This section determines the share of Zn replaced by Mg that gives KZn4AsO3 (P-6m2) a formation energy of −1.446 eV/atom, within 0.030 eV/atom, from SevenNet-0 calculations in SevenNet. The available settings are limited to 0, 25, 50, 75 and 100 %.

The search begins at 50 %, which gives −1.373 eV/atom. Since one run alone does not reveal the direction and the value is too high, we try 75 % next and obtain −1.533 eV/atom. The search ends without a match. The neighbouring settings 50 % and 75 % bracket the target of −1.446 eV/atom, yet both results lie outside the tolerance. 50 % comes closest, at −1.373 eV/atom, and a straight line between the two results crosses the target near 61 %.